To find the biaxial strain in the (001) plane that gives MgS (rock salt) a density of 2.666 g/cm³ (within 0.006 g/cm³), I ran Quantum ESPRESSO with PBEsol at several settings. The calculations can only be done at -1.5, -0.75, 0, +0.75 and +1.5 %, so those are the values to pick from.

The starting point was 0 %, which gave 2.693 g/cm³. We are too high at this point. It is known that stretching a crystal usually lowers its density. That points to +0.75 %, which gives 2.664 g/cm³.

This lies within the tolerance of the target. The search took two runs. Interpolating between runs, exactly 2.666 g/cm³ would be reached at about +0.698 %.